Selection among crystals of space group Pm by effective electron mass

The question is which of 14 crystals of space group Pm has an effective electron mass of 0.36 mₑ, within 0.03 mₑ. The effective electron mass is calculated for one candidate at a time with PBEsol in VASP.

The band gap of each candidate is known from earlier calculations and is listed in the following table.

```
candidate       band gap (eV)
HfTi3O8                  2.92
HfW2SnO10                1.64
Na6Mn2AsPC2O14           1.42
SiSn5N8                  0.49
Al6Sb5As                 0.67
MgZn3Cd4Te5Se3           0.63
YInN2                    0.98
Mg3HgSe4                 1.15
Y2Sc3In3N8               0.83
In4TeS3                  0.41
YAl4Ga3N8                2.29
MgZn2Al2Si3N8            2.07
Si7PbC8                  0.85
Si5SnN8                  2.95
```

In earlier results for crystals of space group Pm, the band gap and the effective electron mass mostly rise together, a larger band gap corresponding to a larger effective electron mass. This trend directs the search.

The first calculation, for MgZn3Cd4Te5Se3, yields an effective electron mass of 0.08 mₑ. Being below the target, the result points to a crystal with a larger band gap. For YInN2, with 0.98 eV, the calculation gives 0.15 mₑ. A linear estimate from the last two results puts the target near a band gap of 2.03 eV. The closest remaining candidate is MgZn2Al2Si3N8, with 2.07 eV, which yields 0.35 mₑ. The crystal thus meets the target of 0.36 mₑ, and no further candidate is examined.